Screening crystals of the CdI2 type for a target maximum atomic spin moment

The search looks among 10 crystals of the CdI2 type for one with a maximum atomic spin moment of 2.64 μB, to within 0.08 μB. Candidates are calculated one after the other with LDA (VWN) in FLEUR. Structural relaxation was done beforehand with PBEsol, a different method from that of the calculations themselves.

The following values of density of states near the Fermi level come from earlier calculations on the candidates.

| candidate | DOS within 0.2 eV of the Fermi level (states/eV per atom) |
|---|---|
| Co2Ir | 1.4 |
| Ni2Pt | 1.6 |
| Fe2Pd | 1.2 |
| Fe2Pt | 1.2 |
| Co2Pd | 0.9 |
| Fe2Ni | 1.4 |
| CoNi2 | 1.2 |
| MnFe2 | 1.6 |
| Ni2Pd | 1.7 |
| FeNi2 | 1.0 |

For crystals of the CdI2 type, earlier results suggest that the maximum atomic spin moment is mostly smaller where the density of states near the Fermi level is higher. The choice of candidates follows this trend. The calculation for Fe2Ni, the first candidate, gives 2.22 μB. Too low, so Fe2Pd is tried next, with a lower density of states near the Fermi level of 1.2 states/eV per atom. Its result is 2.66 μB. This crystal is the one that was looked for, so the search ends after two runs.